### Finding the shear strain between [1-100] and [11-20] that gives GaN (wurtzite) a chosen mean nearest-neighbour distance

The question here is at which shear strain between [1-100] and [11-20] the mean nearest-neighbour distance of GaN (wurtzite) reaches 1.955 Å, within 0.001 Å. We answer it with calculations using LAK in VASP. Keep in mind that runs exist for 0, +2.25, +4.5 and +6.75 % only.

A first calculation at 0 % yields 1.971 Å. The first run was made at an extreme setting, and the result was above the target. Only one side of the range is left to try. With +4.5 % the value is 1.959 Å. A linear estimate from the last two runs puts the target near +6.0 %. We use the closest available setting, +6.75 %, and get 1.953 Å. The target of 1.955 Å lies between the results for +4.5 % and +6.75 %, two neighbouring settings, and neither comes close enough. The best available is +6.75 % at 1.953 Å. Interpolating linearly between them puts the target at roughly +6.0 %.

For reference, all of these runs are collected in the following table, in the order they were carried out.

```
strain (%),mean nearest-neighbour distance (Å)
0,1.971
4.5,1.959
6.75,1.953
```